At which biaxial strain in the (100) plane does the in-plane stress of Cd4HgTe3Se2 (Imm2) reach -0.83 GPa, to within 0.08 GPa? Calculations with Stillinger-Weber in LAMMPS answer this. The available settings are -1, -0.5, +0.5 and +1 %, and no others.

Starting at -0.5 %, the value comes out at -0.43 GPa.

The value so far is too high. Since more stretching needs more tensile stress, the next setting is -1 %, on the side this points to. It gives -0.86 GPa. The result is within the tolerance. The search is complete after two runs.